Strain along [001] under uniaxial stress and the mean nearest-neighbour distance of NbW (Amm2)

The task is to find the strain along [001] under uniaxial stress at which the mean nearest-neighbour distance of NbW (Amm2) reaches 2.7341 Å, within 0.0010 Å. PBEsol calculations in VASP 6.6.1 provide the answer. The setup permits calculations at -1.6, -0.8, 0, +0.8 and +1.6 % and at no other settings.

We start at 0 % and obtain 2.7448 Å. The current result is too high, and stretching a crystal usually moves its atoms apart. The search therefore tries -0.8 % next and obtains 2.7340 Å.

This is close enough to 2.7341 Å to meet the tolerance, so no further runs follow. Interpolating the results gives about -0.793 % for exactly 2.7341 Å.